This search asks which of 10 crystals of 5 elements reaches a volume per atom of 13.2 Å³, with a tolerance of 0.8 Å³. The calculations use SevenNet-0+D3(BJ) in SevenNet and treat the candidates one by one. The following table lists the candidates together with their mean atomic mass, which is already known.

| candidate | mean atomic mass (u) |
|---|---|
| Cd2H2BrClO2 (P3m1) | 46.77 |
| AlGaIn2AsP3 (Pmm2) | 61.77 |
| Cs2AlInBrCl5 (I4mm) | 66.48 |
| ScBi2SbTe4Se2 (Pm) | 125.30 |
| Al3GaSbAs2P (Amm2) | 56.66 |
| ZnCdSiGeO6 (R3) | 37.45 |
| CuSnH12N2O6 (P-1) | 14.47 |
| SrHfTiPbO6 (I-4) | 61.72 |
| KPbCO3F (P-6m2) | 46.47 |
| NaSrHfNbO6 (F-43m) | 47.80 |

Earlier work on crystals of 5 elements shows a trend that helps here, since a higher mean atomic mass tends to come with a larger volume per atom. Following this trend, we can pick the next candidate more sensibly. To get started, we calculate ScBi2SbTe4Se2 and obtain 30.0 Å³. This is too high, so we next try a crystal with a lower mean atomic mass: Cs2AlInBrCl5, whose mean atomic mass is 66.48 u. It gives 31.5 Å³. The rule of thumb did not work for Cs2AlInBrCl5, whose result lies further from the target. The mean atomic mass is evidently not the whole story, and we keep searching. To bring the value down toward the target, we pick a crystal with a lower mean atomic mass, namely CuSnH12N2O6 with 14.47 u. It yields 7.6 Å³. From a linear estimate based on the last two results, the target lies at a mean atomic mass of about 26.66 u. Among those left, ZnCdSiGeO6 is nearest (37.45 u) and gives 10.4 Å³. Estimate by straight line: mean atomic mass ≈ 60.43 u. Next SrHfTiPbO6 (61.72 u): 13.0 Å³. With this result we have found the crystal we were after, and no further calculations are needed. In total, the search for 13.2 Å³ took five runs.